### Search over pressure for a chosen volume per atom in Bi3Se4 (R-3m)

Search over the pressure for Bi3Se4 (R-3m), target volume per atom 27.7 Å³, tolerance 0.1 Å³. Method rev-vdW-DF2, program VASP. Available settings for the runs: 0, 0.5, 1, 1.5 and 2 GPa. No other values can be run.

At 0 GPa the first run gives 29.1 Å³. With the value too high, 1 GPa is taken next, since pressure lowers the volume per atom. Obtained: 28.4 Å³. The last two runs, joined by a straight line, put the target near 2.00 GPa. At 2 GPa, the nearest setting, the result is 27.8 Å³. The target was 27.7 Å³, and this result is within tolerance. Done.